The search looks among 11 crystals of space group I4/mmm for one with a transverse speed of sound of 1.46 km/s ± 0.10 km/s. Candidates are calculated one by one with MACE-MPA-0+D3(BJ) in MACE. Earlier calculations already provide the mean nearest-neighbour distance for each candidate. These values are:

```
candidate	mean nearest-neighbour distance (Å)
Cs2Pb2Br5Cl	3.17
La2ZnO4	2.14
Ge	2.46
Mg3Zn2Se5	2.68
YBiSbBrO4	2.33
Ba4Hf2TiSnO12	2.21
Ba3Pb2O7	2.31
Sr4Sb2O	2.82
Y7ScIn4N12	2.37
Sc2Al2InN5	2.01
C	1.52
```

The search draws on a trend seen earlier for crystals of space group I4/mmm: a larger mean nearest-neighbour distance mostly comes with a lower transverse speed of sound.

We start with Mg3Zn2Se5: 2.96 km/s.

To bring the value down, Sr4Sb2O is chosen for its larger mean nearest-neighbour distance of 2.82 Å. It yields 2.44 km/s.

A straight line through the last two results puts the target at a mean nearest-neighbour distance of about 3.08 Å. Of the remaining crystals, Cs2Pb2Br5Cl comes nearest (3.17 Å) and gives 1.40 km/s.

This crystal fits the requirement within the tolerance, which completes the search after three runs.